Calculations with AM05 in ABINIT 10.8.3 serve to establish the pressure at which MgZnO2 (P-4m2) attains a lattice parameter a of 3.251 Å, within 0.003 Å. The available runs are restricted to the settings 0, 4, 8 and 12 GPa.

At 12 GPa, the first run yields 3.192 Å.

It is known that pressure usually shortens the lattice parameters. With the present value too low, the appropriate next setting is 8 GPa, and it gives 3.204 Å.

The last step moved in the right direction but not far enough. The next run, at 4 GPa, goes further and gives 3.224 Å.

A straight line through the last two runs reaches the target at about -1.4 GPa. The nearest available setting is 0 GPa, which gives 3.251 Å.

The value is within the tolerance of the target, so the search stops here, after four runs in total.